The question considered here is which biaxial strain in the (001) plane brings the density of Cu2ZnSnSe4 (I-42m) to 5.66 g/cm³, to within 0.01 g/cm³. It is answered by calculations in VASP with r2SCAN. Runs were possible at -1.2, 0, +1.2 and +2.4 % only, and the discussion below is confined to these settings.

The first calculation, at 0 %, gives 5.63 g/cm³.

At -1.2 %, the calculation gives 5.68 g/cm³. This setting was selected because the preceding value was too low and because stretching a crystal usually lowers its density. Although the target of 5.66 g/cm³ falls between the results obtained for -1.2 % and 0 %, which are neighbouring settings, neither result lies within the tolerance. Of the two, -1.2 % comes closest, giving 5.68 g/cm³. A straight line drawn between the two results would meet the target at roughly -0.7 %.